The Young's modulus is to be calculated, candidate by candidate, for 9 crystals of space group R3m until one matches 89 GPa within 6 GPa. All runs use HSE06 in the unnamed plane-wave code.

Earlier calculations give the volume per atom of each candidate:

```
candidate   volume per atom (Å³)
ZnTe                      29.028
GaIn3Sb2P2                28.669
Ti7NbC4                   13.285
Ti7TaC4                   13.259
ZnS                       19.973
BiSb7                     31.936
MgTe                      33.762
ZnSe                      23.174
CdTe                      35.355
```

The choice of the next candidate follows a trend seen in earlier results for crystals of space group R3m: a larger volume per atom mostly accompanies a lower Young's modulus.

1. First, ZnTe is calculated, yielding 62 GPa.
2. To raise the result, the search moves to a smaller volume per atom with ZnSe (23.174 Å³), which gives 75 GPa.
3. Since the value lies below the target, we choose ZnS, a crystal with a smaller volume per atom (19.973 Å³). It returns 89 GPa.

The search concludes with this crystal, which matches the target.